We want to find the pressure at which the density of HfTi3O8 (C222) reaches 5.641 g/cm³, within 0.020 g/cm³. We answer this with calculations using PBEsol in Quantum ESPRESSO. Only the following settings are possible for the runs: 0, 4, 8, 12 and 16 GPa.

The first result, at 4 GPa, is 5.311 g/cm³. The value so far is too low. We know that pressure raises the density. So the next run used 8 GPa. It gave 5.418 g/cm³. We draw a straight line through the last two results. It meets the target at about 16.3 GPa. So we run at 16 GPa, the closest available setting, and get 5.630 g/cm³. This result is within the tolerance. The search took three runs in total.